Search among crystals of space group Fmm2 that contain nitrogen for a specified minimum direct gap

Target: a minimum direct gap of 4.503 eV, within 0.070 eV, among 8 crystals of space group Fmm2 that contain nitrogen. Each candidate is calculated in turn with rev-vdW-DF2 in VASP 6.6.1.

From earlier calculations, the volume per atom of each candidate is:

```
candidate	volume per atom (Å³)
GaN	13.76
B8SbN7	10.46
B8PN7	9.76
Sc2B3N5	10.39
BN	8.95
B8AsN7	9.99
In2B3N5	11.53
Al2B3N5	10.37
```

For crystals of space group Fmm2 that contain nitrogen, earlier results link a larger volume per atom to a smaller minimum direct gap in most cases. The choice of candidates follows that trend.

1. The first candidate is B8SbN7, and its minimum direct gap comes out as 1.314 eV.
2. Too low. Moving to a smaller volume per atom, the next candidate is BN (8.95 Å³), which gives 4.497 eV.

This is the crystal the search was looking for, so it ends here.